### Tuning the strain normal to the plane of GaInFe2O6 (P-3m1) through the biaxial strain in the (10-10) plane

Using MACE 0.3.16 with MACE-MPA-0, we search for the biaxial strain in the (10-10) plane at which the strain normal to the plane of GaInFe2O6 (P-3m1) equals -0.905 % to within 0.200 %. Keep in mind that runs are possible at -1.5, -0.75, +0.75 and +1.5 % and at no other settings.

We start with +1.5 % and obtain -1.633 %. We know that a crystal that is stretched in a plane usually gets thinner across it. With the current value too low, this points to -0.75 % as the next setting, and the run there gives 0.868 %. A linear estimate from the last two runs points to about +0.85 %. The nearest setting we can use is +0.75 %, and it gives -0.838 %. The result is within the tolerance of the target value, so no further runs are needed. In total the search took three runs.